For Mn2P (P-62m), we search for the thickness of a film with (10-10) faces that gives a net spin moment per atom of 1.240 μB, with a tolerance of 0.020 μB. The calculations use PBEsol in GPAW. The settings we are able to run are 5.2, 10.4, 15.6 and 20.8 Å, and no others.

The first run, at 5.2 Å, gives 1.589 μB. The first run, at the outermost setting, gave a value that is too high. With that, the search can only move in one direction. Next comes 15.6 Å, with a result of 1.200 μB.

The target lies between the results at 5.2 Å and 15.6 Å, so we try 10.4 Å, which lies in between. It gives 1.246 μB. This is within the tolerance of the target, so the search stops here.